Among 11 crystals of the Cu3Au type that contain platinum, the task is to identify a crystal whose Debye temperature equals 225 K within 4 K. Each candidate in turn is calculated with SevenNet-l3i5 in SevenNet. The following table collects the mean nearest-neighbour distance of every candidate, taken from earlier calculations.

| candidate | mean nearest-neighbour distance (Å) |
|---|---|
| MnPt3 | 2.782 |
| Ag3Pt | 2.901 |
| FePt3 | 2.756 |
| InPt3 | 2.867 |
| GaPt3 | 2.790 |
| PtW3 | 2.827 |
| Pt3Sn | 2.874 |
| Pt3Pb | 2.924 |
| Au3Pt | 2.905 |
| Pd3Pt | 2.796 |
| TiPt3 | 2.794 |

For crystals of the Cu3Au type that contain platinum, it is known from earlier results that the mean nearest-neighbour distance and the Debye temperature mostly move in opposite directions: those with a larger mean nearest-neighbour distance tend to have a lower Debye temperature. This served as a guide in choosing.

1. For Pt3Sn, the first candidate, the Debye temperature is 206 K.
2. As this is below the target, the next candidate is InPt3, whose mean nearest-neighbour distance of 2.867 Å is smaller. Its calculation yields 223 K.

This crystal therefore meets the target of 225 K, and no further candidates need to be examined.